The aim is to find which of 13 films that contain manganese has a net spin moment per atom of 0.708 μB to within 0.030 μB. Candidates are taken one at a time and calculated with PBEsol in the unnamed code. Earlier calculations provide the density of states near the Fermi level of every candidate, as summarized in the following table.

| candidate | crystal structure | film | DOS within 0.2 eV of the Fermi level (states/eV per atom) |
|---|---|---|---|
| MnRhSb(110) | half-Heusler | 6.4 Å | 0.955 |
| V2Mn5Fe3B10(100) | – | 7 Å, V at the surface | 0.689 |
| LaYMn2As2(100) | – | 8 Å, Y at the surface | 0.892 |
| KMnCoAs2(100) | I-4m2 | 7.6 Å | 0.392 |
| MnFeCo4(001) | – | 8 Å, Mn at the surface | 1.118 |
| MnGaNi2(100) | I4/mmm | 3.7 Å | 0.586 |
| MnCo2Si(110) | Heusler | 3.9 Å | 0.903 |
| Mn2PtRuP2(100) | Pmn2_1 | 7.3 Å | 0.695 |
| Mn2CrFeAs4(010) | – | 12 Å, Fe at the surface | 0.710 |
| MnAlInCo(110) | – | 8 Å, In at the surface | 0.813 |
| Ba3Mn6Sb2P4(101) | – | 11 Å, Sb at the surface | 0.680 |
| Ti3Mn3Rh3Ge2Sn(110) | – | 13 Å, Sn at the surface | 0.558 |
| Mn2P(10-10) | P-62m | 10.4 Å | 0.883 |

For films that contain manganese, earlier calculations show that the net spin moment per atom is mostly larger where the density of states near the Fermi level is higher. We made use of this trend when choosing candidates. We start with V2Mn5Fe3B10(100), which gives 0.765 μB. Since the value is too high, the next choice is Ba3Mn6Sb2P4(101), with a lower density of states near the Fermi level of 0.680 states/eV per atom. Its result is 0.698 μB. That matches the target of 0.708 μB, and the search stops after two runs.